The question was which of 8 crystals of space group Im-3 has an elastic constant C11 of 347.99 GPa, within 4.00 GPa. We calculated the elastic constant C11 for one candidate at a time with PBEsol in the unnamed plane-wave code.

Earlier calculations had given the mean nearest-neighbour distance for every candidate, as shown in the following table.

```
candidate  mean nearest-neighbour distance (Å)
IrBi3                                     2.71
IrP3                                      2.27
PdSb3                                     2.68
IrSb3                                     2.62
CoSb3                                     2.50
RhSb3                                     2.61
IrAs3                                     2.44
FeSb3                                     2.51
```

We used a trend from earlier results for crystals of space group Im-3: those with a larger mean nearest-neighbour distance mostly have a lower elastic constant C11.

The search began with IrAs3. Its elastic constant C11 was 276.13 GPa. This was too low, so a crystal with a smaller mean nearest-neighbour distance came next: IrP3, whose mean nearest-neighbour distance is 2.27 Å. It gave 347.23 GPa. This was the crystal we were looking for, so the search ended after two runs.